We have 11 crystals that contain copper. We want one with an elastic constant C12 of 127.84 GPa, give or take 5.00 GPa. Each candidate is calculated separately with r2SCAN in the unnamed code. The table below lists the formation energy for each candidate. These values come from earlier calculations.

```
candidate       structure  formation energy (eV/atom)
ZnCu2SiSe4            I-4                       -0.49
TiAlCu2            P4/mmm                       -0.24
AlCuRu2             I-4m2                       -0.11
AlCu                 R-3m                       -0.12
Cu2SiSnP4             I-4                       -0.11
CuAgIrRu             P3m1                        0.19
NiCuAgSn            F-43m                        0.05
Ga3CuAs2Se2         P-4m2                       -0.51
Al3CuP2S2           P-4m2                       -0.85
Cu2O                Pn-3m                       -0.49
AlCuAu       half-Heusler                       -0.10
```

Among crystals that contain copper, earlier results link the two properties. A higher formation energy mostly comes with a higher elastic constant C12. That guides the next choice.

The first candidate is Cu2SiSnP4. Its elastic constant C12 comes out at 88.23 GPa.

That is too low. So we want a crystal whose formation energy is higher. We take NiCuAgSn, with a formation energy of 0.05 eV/atom. It gives 126.20 GPa.

This is close enough to 127.84 GPa. So this crystal is the one we wanted.